To find the share of Ga replaced by Al at which LiGaO2 (P4/mmm) has a volume per atom of 8.645 Å³, within 0.040 Å³, a series of MACE-MPA-0 calculations was run in MACE. Only the settings 0, 33.3, 66.7 and 100 % were available for the runs.

A first calculation at 66.7 % returns 8.100 Å³. This is too low, and a single run does not show which direction to go, so a second run is made at 0 %. It gives 8.670 Å³. This meets the target of 8.645 Å³ within the tolerance, so the search stops after two runs.